Which of 11 crystals that contain gallium has a band gap of 3.22 eV, within 0.10 eV? The search answers this by calculating one candidate at a time with PBE+D3 in SIESTA 5.4.2.

The table below lists the known mean atomic mass of each candidate.

```
candidate	structure	mean atomic mass (u)
GaInSb2	P-4m2	107
AlGa3SbAs3	Pmm2	73
Al2Ga2SiO8	C2/m	27
Ga2TeSe	R3m	87
ZnGa2Te4	Aem2	102
Ga3InAsP3	Amm2	61
Ga4In2Sb4AsP	P3m1	92
LaGaO3	Imma	51
Ga8Te3Se3S2	Pm	78
GaInSb2	F-43m	107
La2AlGaO6	C2/m	47
```

The choice of candidates is guided by earlier results. For crystals that contain gallium, those with a higher mean atomic mass mostly have a smaller band gap. The first candidate is Ga4In2Sb4AsP. Its band gap comes out as 0.00 eV. Too low a value calls for a lower mean atomic mass. The next candidate is Al2Ga2SiO8, at 27 u. The result is 3.15 eV. This value is close enough to the target. No further crystal is checked.